This search seeks the biaxial strain in the (0001) plane for which the Fermi velocity of MoN (NiAs type) equals 6.90 ×10⁵ m/s within 0.02 ×10⁵ m/s. All runs are r2SCAN calculations in the unnamed code. Only the settings 0, +0.75, +1.5 and +2.25 % are available for calculation.

A first calculation at 0 % gives 7.22 ×10⁵ m/s. At the starting setting, which lies at one end of the range, the value came out too high. All remaining candidates lie on one side of this setting. Of these, +0.75 % was run next. Its result is 7.13 ×10⁵ m/s. The last two runs, joined by a straight line, point to about +2.67 %. The closest available setting, +2.25 %, gives 6.89 ×10⁵ m/s. This result matches the target of 6.90 ×10⁵ m/s within the tolerance. The search ends here, after three runs.